### Adjusting biaxial strain in the (11-20) plane to reach a target in-plane stress in AlGa5Sb6 (P3m1)

Target for this search: an in-plane stress of 1.542 GPa for AlGa5Sb6 (P3m1), within 0.200 GPa, set by choosing the biaxial strain in the (11-20) plane. The runs are done with PET-OMAD-S+D3(BJ) in UPET 0.3.1. The available settings are -1.5, -0.75, +0.75 and +1.5 %, and runs at settings in between are not possible.

A first run at -0.75 % comes out at -0.777 GPa. At present the value is too low. Physics tells us that more stretching needs more tensile stress, so +1.5 % comes next. Its result is 1.569 GPa. This lies within the tolerance, so the search ends here. Exactly 1.542 GPa would correspond to about +1.474 %, interpolated between the runs.